### Setting pressure so that Li6Br3N (Fm-3m) has the wanted maximum zone-centre phonon frequency without LO shift

PBEsol calculations in VASP are used to find the pressure at which Li6Br3N (Fm-3m) has a maximum zone-centre phonon frequency without LO shift of 782 cm⁻¹, to within 10 cm⁻¹. Runs are limited to 0, 4, 8, 12 and 16 GPa.

At 0 GPa the calculation gives 644 cm⁻¹. First run at an extreme setting: the value is too low. All remaining settings lie on one side of it. Next is 8 GPa, with a result of 787 cm⁻¹. Result at 8 GPa: 787 cm⁻¹, which meets the target.